Finding a crystal with a chosen density among crystals of two elements

Among 12 crystals of two elements, we look for one whose density comes to 7.80 g/cm³, allowing 0.30 g/cm³ either way. We calculate the density with PET-MAD-S 1.6 in UPET, one crystal at a time. The following table gives the mean atomic mass of each candidate. These values are known before the search begins.

```
candidate           mean atomic mass (u)
CuSe (rock salt)                      71
Si5C (P3m1)                           25
SnF3 (Fm-3m)                          44
Cu5W (P6_322)                         84
VSi2 (Fddd)                           36
Si11Sn (Cm)                           36
BeO (P4_2/mnm)                        13
InC (rock salt)                       63
CaAu3 (I4/mmm)                       158
GaF3 (R-3c)                           32
IrSn2 (fluorite)                     143
AgSn3 (Cu3Au type)                   116
```

When we choose among the candidates, a pattern from earlier results helps. In crystals of two elements, those with a higher mean atomic mass mostly also have a higher density.

1. First we take SnF3, for which the density is 3.49 g/cm³.
2. Too low, so next comes Cu5W with a higher mean atomic mass of 84 u, giving 11.25 g/cm³.
3. A linear estimate from the last two results suggests a mean atomic mass of about 66 u. Among the crystals still left, InC is nearest, at 63 u. Its result is 7.68 g/cm³.

That is within the tolerance, which means we have found the crystal we wanted.